Among 11 crystals that contain boron, a crystal is sought with a minimum direct gap of 1.465 eV, within a tolerance of 0.200 eV. The minimum direct gap of each candidate is calculated in turn with LDA, using GPAW 26.7.0. The structures used here are those obtained from a previous relaxation with r2SCAN.

The table below gives the mean atomic mass of every candidate, which is known in advance.

| candidate | mean atomic mass (u) |
|---|---|
| B2PN (P-4m2) | 16.65 |
| InCu2BS4 (I-4) | 47.62 |
| Ca3LiMgB3N6 (R-3m) | 19.14 |
| Al2PbB2O7 (R32) | 32.90 |
| Sc3Al2BN6 (Amm2) | 23.64 |
| B5Sb3As2 (Imm2) | 56.92 |
| Al4GaB3P8 (Cm) | 28.62 |
| Ga2BSbAs2 (P3m1) | 70.31 |
| GaB5As6 (Pmm2) | 47.78 |
| B2AsP (Cm) | 31.88 |
| SrAl2B2O7 (R32) | 22.93 |

The choice is guided by a trend in earlier results for crystals that contain boron: those with a higher mean atomic mass mostly show a smaller minimum direct gap.

For Ca3LiMgB3N6, the first candidate, the calculation yields 2.590 eV.

This result is too high, so a crystal with a higher mean atomic mass is taken next: B2AsP, with a mean atomic mass of 31.88 u. It gives 1.343 eV.

Accordingly, this is the crystal that was looked for, and no further candidates need be examined.